**Searching crystals that contain lanthanum for a target band gap**

This section describes a search over 12 crystals that contain lanthanum. The target is a band gap of 1.0 eV, with a tolerance of 0.2 eV, and each band gap is computed with HSEsol in the unnamed plane-wave code, one candidate at a time. Before these calculations, the structures were relaxed with a different method, r2SCAN. For every candidate we already know the mean atomic mass, as listed below.

```json
[
  {"candidate": "LaMnPO", "structure": "P4/nmm", "mean atomic mass (u)": 60.21},
  {"candidate": "LaMnAsO", "structure": "P4/nmm", "mean atomic mass (u)": 71.19},
  {"candidate": "LaAlO3", "structure": "cubic perovskite", "mean atomic mass (u)": 42.78},
  {"candidate": "La2Y2Sc2O9", "structure": "P3m1", "mean atomic mass (u)": 45.97},
  {"candidate": "LaGaO3", "structure": "R-3c", "mean atomic mass (u)": 51.33},
  {"candidate": "La2Lu2Y2O9", "structure": "P3m1", "mean atomic mass (u)": 63.30},
  {"candidate": "La2ScAlO6", "structure": "P4/mmm", "mean atomic mass (u)": 44.58},
  {"candidate": "LaMnBiO", "structure": "P4/nmm", "mean atomic mass (u)": 104.71},
  {"candidate": "LaCN", "structure": "C2/m", "mean atomic mass (u)": 54.98},
  {"candidate": "LaScO3", "structure": "cubic perovskite", "mean atomic mass (u)": 46.37},
  {"candidate": "LaNiBi", "structure": "half-Heusler", "mean atomic mass (u)": 135.53},
  {"candidate": "LaYGa2O6", "structure": "R32", "mean atomic mass (u)": 46.33}
]
```

In crystals that contain lanthanum, as earlier results show, the band gap mostly decreases as the mean atomic mass becomes higher. This served as our guide in the search.

For LaAlO3, the first candidate, the calculated band gap is 4.8 eV. To bring the value down, we take LaMnBiO, which has a higher mean atomic mass (104.71 u). This gives 1.0 eV. This crystal therefore meets the requirement, which completes the search after two runs.